Using VASP and PBEsol, a series of runs was performed on Si2GeN4 (R3m) to locate the pressure at which its band gap equals 2.583 eV within 0.010 eV. Calculations are available only at 0, 4, 8 and 16 GPa.

Starting at 0 GPa, the calculation returns 2.525 eV. With the first run at the outermost setting and its value too low, only settings on the opposite side are left to consider. The next run, at 8 GPa, gives 2.637 eV.

A straight line through the last two runs reaches the target at about 4.1 GPa. The nearest available setting, 4 GPa, gives 2.582 eV. As this lies within the tolerance around the target value, 2.583 eV, the search stops here after three runs.